A crystal with a set surface energy among films that contain hafnium

The aim is to find, among 12 films that contain hafnium, one with a surface energy of 1.03 J/m², within 0.07 J/m². Candidates are calculated one by one with PBE in CP2K. The mean nearest-neighbour distance of every candidate is known from earlier calculations:

\begin{tabular}{lrrr}
\hline
candidate & crystal structure & film & mean nearest-neighbour distance (Å) \\
\hline
HfTaO4(11-20) & R-3m & 3.5 Å & 1.97 \\
HfO2(110) & P4\_2/mnm & 13.8 Å & 2.00 \\
HfTiSi2(010) & Pmn2\_1 & 19.9 Å & 2.52 \\
HfN(001) & rock salt & 9.1 Å & 2.19 \\
HfNbCN(110) & P4/mmm & 11.2 Å & 2.19 \\
ZrHfO4(010) & Cmmm & 13.8 Å & 2.02 \\
Zr2HfCN2(001) & Immm & 9.8 Å & 2.23 \\
HfWO4(010) & Cmmm & 7.0 Å & 1.97 \\
Hf2NiRu(110) & Heusler & 11.4 Å & 2.70 \\
HfC(001) & rock salt & 4.6 Å & 2.21 \\
Hf2Si3Ge(100) & C2 & 8.8 Å & 2.61 \\
HfCo2Si2(100) & I4/mmm & 5.5 Å & 2.33 \\
\hline
\end{tabular}

Among films that contain hafnium, earlier results link a larger mean nearest-neighbour distance to a higher surface energy in most cases. The search uses this.

The first candidate is HfTaO4(11-20), with a surface energy of 0.83 J/m².

The value falls short of the target, which points to a larger mean nearest-neighbour distance. HfO2(110), with 2.00 Å, gives 1.07 J/m².

This is the crystal the search was looking for.